Calculations with PBE, performed in VASP, are used to locate the strain along [1-100] under uniaxial stress at which Sn2TeSe (R-3m) has a density of 6.014 g/cm³, within 0.007 g/cm³. Within this study, a crystal can be computed at 0, +1.5, +3 and +4.5 % only.

At 0 %, the starting point, the calculation returns 6.098 g/cm³. It is well established that stretching a crystal usually lowers its density. As the current result was too high, the setting +3 % was the sensible next choice, and it returned 6.028 g/cm³. Since the value is approaching the target but has not reached it, the following run is at +4.5 %. It returns 5.994 g/cm³. Between the neighbouring settings +3 % and +4.5 %, the results straddle 6.014 g/cm³, and neither is close enough to count as a success. Of the two, +3 % comes nearer, giving 6.028 g/cm³. A linear estimate places the target at roughly +3.6 %.

The table below lists every run described above, in the order in which the runs were carried out.

```
strain (%)  density (g/cm³)
0                     6.098
3                     6.028
4.5                   5.994
```